**Finding the biaxial strain in the (0001) plane that gives BN (P6_3/mmc) a chosen density**

The aim is to find the biaxial strain in the (0001) plane at which the density of BN (P6_3/mmc) reaches 2.45 g/cm³, within 0.01 g/cm³. Calculations with rev-vdW-DF2 in Quantum ESPRESSO are used to answer this. At settings other than -3, -2, -1 and 0 %, no runs could be done.

Starting at 0 % gives a value of 2.29 g/cm³. Up to this point the value was too low. It is known that stretching a crystal usually lowers its density, so the search moved to -2 % and obtained 2.39 g/cm³.

The last two runs give a linear estimate of about -3.2 %. The nearest setting to this is -3 %, where the result is 2.45 g/cm³. The difference from the target is within the tolerance, and the search was complete after three runs.